The question is which biaxial strain in the (001) plane brings the mean nearest-neighbour distance of BaBiClO2 (Cmcm) to 2.4613 Å, within 0.0008 Å. Calculations with LDA in the unnamed plane-wave code answer it. The set of possible settings is limited to -2, -1, 0, +1 and +2 %.

Run one is at +1 %. It gives 2.4735 Å. So far the result is too high. Since stretching a crystal usually moves its atoms apart, the next setting is 0 %. It gave 2.4695 Å. Fitting a straight line to the last two points puts the target at about -2.0 %. The run at -2 %, the nearest option, gives 2.4617 Å. This matches the target within the tolerance. The search ends here.